Which of 9 films that contain indium has a surface energy of 0.680 J/m², within 0.040 J/m²? We calculate the surface energy for one candidate at a time, using LDA in the unnamed code. The table below lists the mean nearest-neighbour distance of each candidate. These values come from earlier calculations.

\begin{tabular}{lrrr}
\hline
candidate & crystal structure & film & mean nearest-neighbour distance (Å) \\
\hline
Ti2InAg(110) & P4mm & 4.6 Å & 2.602 \\
GaIn3Te4(100) & I-42m & 16.4 Å & 2.832 \\
InGaZnO4(11-20) & R3m & 6.6 Å & 1.912 \\
In2S3(11-20) & R-3 & 9.7 Å & 2.455 \\
In4Se3(100) & Pnnm & 12.1 Å & 2.729 \\
Y2ScInN4(11-20) & R-3m & 6.7 Å & 2.135 \\
InMo3Se3(0001) & P6\_3/m & 4.5 Å & 2.548 \\
In4As3N(11-20) & R3m & 10.2 Å & 2.410 \\
YSc2In2N5(010) & Imm2 & 4.6 Å & 2.212 \\
\hline
\end{tabular}

Earlier results for films that contain indium show a trend. Those with a larger mean nearest-neighbour distance mostly have a lower surface energy. I used this to choose the next candidate.

For InGaZnO4(11-20), the first candidate, we get 1.286 J/m².

This is too high. So we pick a crystal with a larger mean nearest-neighbour distance: YSc2In2N5(010), with 2.212 Å. It gives 1.098 J/m².

The value is too high, so the next crystal needs a larger mean nearest-neighbour distance. We try In4As3N(11-20) (2.410 Å) and get 0.408 J/m².

The closest result was In4As3N(11-20)'s, at 0.408 J/m². It is still outside the range where the wanted crystal should be. That range is 2.212 Å to 2.410 Å for the mean nearest-neighbour distance, based on the results so far and the search rule. No untried candidate falls inside it, so the search ends here.